The task is to find which of 10 crystals that contain bismuth has a mean nearest-neighbour distance of 2.4998 Å, within 0.0100 Å. We shall calculate the mean nearest-neighbour distance with PBE+D3(BJ) in VASP, taking one candidate after another. Before we start, here is the mean atomic mass of each candidate, which is known in advance.

```
candidate           mean atomic mass (u)
BiSbSe3 (R-3m)                     113.5
BiTeI (P2_1/c)                     154.5
Bi2Sb2Te3S3 (R3m)                  114.0
Bi2S2BrCl (Pmn2_1)                  99.6
PbBi4Te7 (P-3m1)                   161.4
Bi4TeSe4O (Cm)                     129.5
BiSe (zinc blende)                 144.0
InBi2Sb3Te9 (Cm)                   136.4
BiSbI6 (R-3)                       136.5
TaBiS4 (P2/m)                       86.4
```

For crystals that contain bismuth, earlier results suggest that the mean nearest-neighbour distance is mostly larger where the mean atomic mass is higher. This is our guide in choosing the next candidate.

The first candidate is Bi4TeSe4O. Its mean nearest-neighbour distance comes out as 2.7386 Å. That is too high, so we pick a crystal with a lower mean atomic mass: Bi2S2BrCl, whose mean atomic mass is 99.6 u. It gives 2.7472 Å. This time the rule of thumb fails: Bi2S2BrCl is further from the target than before. So mean atomic mass is not all that counts, and we keep going. We are above the target, so we go to TaBiS4, whose mean atomic mass is lower at 86.4 u. This gives 2.5063 Å. That falls within the tolerance, so the search among the crystals is complete.